The task is set for In4AsN3 (Pmm2). At which pressure does its mean nearest-neighbour distance come to 2.19 Å, within 0.01 Å? Calculations with PET-OMat-S in UPET 0.3.1 are used to answer this. Available settings: 0, 5, 10 and 20 GPa. No other settings can be run.

The first run is made at 0 GPa. It gives 2.26 Å. 10 GPa is chosen next. The reason is that the current value is too high and pressure usually brings the atoms closer together. The run at 10 GPa gives 2.19 Å. With this, the tolerance is met after two runs. No further runs are made.